Which of 10 crystals of space group P6/mmm has a Young's modulus of 133.96 GPa within 20.00 GPa? Candidates are calculated one at a time with r2SCAN in the unnamed code.

Candidate formation energies from earlier calculations are tabulated below.

| candidate | formation energy (eV/atom) |
|---|---|
| MoO3 | −1.9591 |
| LuB2 | −0.7776 |
| ZrNbB4 | −0.9163 |
| TaB2 | −0.6775 |
| NbB2 | −0.7558 |
| NbSi2 | −0.0282 |
| LiPt5 | −0.1337 |
| VB2 | −0.7752 |
| LaAg2 | −0.2936 |
| CaPd5 | −0.3810 |

Within crystals of space group P6/mmm, earlier results link a higher formation energy to a lower Young's modulus in most cases. The selection relies on this. Candidate 1: ZrNbB4. Result: 537.99 GPa. Since the value exceeds the target, NbSi2 is chosen next for its higher formation energy of −0.0282 eV/atom. Result: 141.28 GPa. With 141.28 GPa, NbSi2 meets the target of 133.96 GPa.